## A crystal with the wanted band gap among crystals that contain arsenic

Task: among 9 crystals that contain arsenic, locate one whose band gap lies within 0.1 eV of 4.5 eV. Each candidate gets its own HSE06@PBE calculation in GPAW. The structures come from an earlier relaxation with PBEsol, a different method from the one used here.

We already have the mean atomic mass of each candidate, listed here:

| candidate | mean atomic mass (u) |
|---|---|
| Ga2AsP (F-43m) | 61.34 |
| NbAsO4 (Pna2_1) | 38.64 |
| AlGaAsP (Pmc2_1) | 50.65 |
| AlIn2AsP2 (I-4m2) | 65.58 |
| Na6AsPSe4S4 (P1) | 43.00 |
| Ga3AlAs4 (P-43m) | 66.98 |
| Al2Ga2Sb3As (Fmm2) | 79.20 |
| Ga2BAs3 (I-4m2) | 62.50 |
| Al2GaIn3As4P2 (Pm) | 69.15 |

For crystals that contain arsenic, earlier results link a higher mean atomic mass to a smaller band gap in most cases. That guides which candidate comes next. First candidate: Ga2AsP. Its band gap comes out at 1.8 eV. Too low. We pick NbAsO4 with a lower mean atomic mass of 38.64 u and obtain 4.5 eV. This crystal is the one the search looks for, so it stops here.